Which biaxial strain in the (001) plane gives Ca2TiSiO6 (Fm-3m) a mean nearest-neighbour distance of 1.9644 Å, within 0.0009 Å? To find out, we calculate the mean nearest-neighbour distance with r2SCAN+D3(BJ) in the unnamed code at several settings. Only the settings 0, +1.5, +3 and +4.5 % are open to calculation, and no values in between can be tried.

At +4.5 %, the starting point, the result is 1.9718 Å.

So far the value is too high. Physics gives a clear hint here: stretching a crystal usually moves its atoms apart. Following that hint, we move to +3 % and obtain 1.9647 Å.

That is close enough to the target of 1.9644 Å, so we stop.